Target: density of Sc2SeO2 (I4/mmm) at 5.1 g/cm³ ± 0.1 g/cm³. Variable: pressure. Method PBE, program SIESTA. Runs are available only at 0, 5, 10 and 15 GPa.

At 10 GPa: 4.8 g/cm³.

15 GPa was chosen next because pressure raises the density and the value so far is too low. It gives 5.0 g/cm³. The result is close enough to 5.1 g/cm³. Search ends.